The question was which of 12 crystals that contain molybdenum reaches a formation energy of -0.19 eV/atom within 0.04 eV/atom, and we answered it by calculating one candidate at a time with SCAN in GPAW 26.7.0.

The table gives the known mean atomic mass of every candidate.

```
candidate  structure  mean atomic mass (u)
Al4CuMo       I4/mmm                  44.6
WMo        CsCl type                 139.9
WMo             R-3m                 139.9
HfMoN2         P-6m2                  75.6
ZrMoN2         P-6m2                  53.8
TaMo       CsCl type                 138.4
MoP          WC type                  63.5
HfMoP2         P-3m1                  84.1
RuMoGe         P-6m2                  89.9
WMo             Cmmm                 139.9
ReMoP2         P-3m1                  86.0
TiMoN2         P-6m2                  43.0
```

The choice is guided by earlier results for crystals that contain molybdenum, in which a higher mean atomic mass mostly came with a higher formation energy.

The search began with WMo (CsCl type), with a result of -0.01 eV/atom. The result exceeds the target, so the next choice was TaMo, with its lower mean atomic mass of 138.4 u. It gives -0.21 eV/atom. With this the target of -0.19 eV/atom is met within the tolerance, and this crystal is the answer.